Candidates from crystals of space group P4mm for a required formation energy

Aim: among 10 crystals of space group P4mm, find one with a formation energy of -0.416 eV/atom (tolerance 0.080 eV/atom). Each candidate is calculated in turn with PBEsol, using VASP 6.6.1.

Table of mean nearest-neighbour distances for the candidates, taken from earlier calculations:

```
candidate	mean nearest-neighbour distance (Å)
CaZrPb2O6	2.14
Ga4NiCu4Ir	2.54
Ba3HfTi2O9	2.16
AlNiCuAg	2.50
In4Au3Sn	2.99
Ni2Ir2SiGe	2.35
Y2ScInN4	2.28
WMoSi3Ge	2.59
CsNa2CuSe2	2.68
CrCoBi2O6	1.98
```

Within crystals of space group P4mm, earlier results suggest that a larger mean nearest-neighbour distance mostly means a higher formation energy. Candidates picked with that in mind. The first crystal calculated is CaZrPb2O6, giving -2.117 eV/atom. That is below the target. Moved to a larger mean nearest-neighbour distance with WMoSi3Ge, at 2.59 Å. Result: -0.410 eV/atom. Match found: this is the crystal that was looked for. Search closed.